Finding the pressure that gives CuAgPdSn (R3m) a target change in volume per atom

The target here is a change in volume per atom of -2.406 % for CuAgPdSn (R3m), accepted within 0.300 %. Runs at different values of the pressure are calculated with PET-OMAD-S in UPET 0.3.1 until one meets it. Calculations are possible at 3, 6, 9 and 12 GPa. Settings in between these values are not covered.

The search starts at 6 GPa, where the result is -4.324 %. This is below the target, and a single run does not show which way to move, so a second run is made at 12 GPa. It gives -7.668 %. A linear estimate from the last two results places the target near 2.6 GPa. The next run is therefore at 3 GPa, the closest setting available, and it gives -2.317 %. This result is within the tolerance, so the search ends here.